Using the unnamed code with PBEsol, runs for AlGaSbP (Pmm2) at different values of biaxial strain in the (010) plane are made until the density comes within 0.01 g/cm³ of 4.18 g/cm³. Only -2, -1, 0, +1 and +2 % are available as settings for the runs.

Starting point 0 % yields 4.26 g/cm³. Because stretching a crystal usually lowers its density, a value that is too high means stepping toward +1 %. Result: 4.20 g/cm³. Going further in the same direction, to +2 %, gives 4.14 g/cm³, since the last step did not go far enough. Closing this search with no hit. Best result is 4.20 g/cm³ from +1 %. The target, 4.18 g/cm³, falls between the results for the adjacent settings +1 % and +2 %, and a straight line between them would reach it near +1.3 %.